Objective: find the pressure at which the density of HfWN2 (P-6m2) reaches 15.33 g/cm³, within 0.02 g/cm³. Method: r2SCAN calculations in the unnamed plane-wave code. The set of permitted settings is 0, 2, 4 and 8 GPa. Runs outside this set are not possible.

Run 1 at 0 GPa: 14.95 g/cm³. Value so far: too low. Known behaviour: pressure raises the density. Next setting: 4 GPa, result 15.14 g/cm³. Drawing a straight line through the last two points puts the target near 8.0 GPa. The run at 8 GPa, the closest available setting, gives 15.32 g/cm³. This is within tolerance of the target, and the search ends.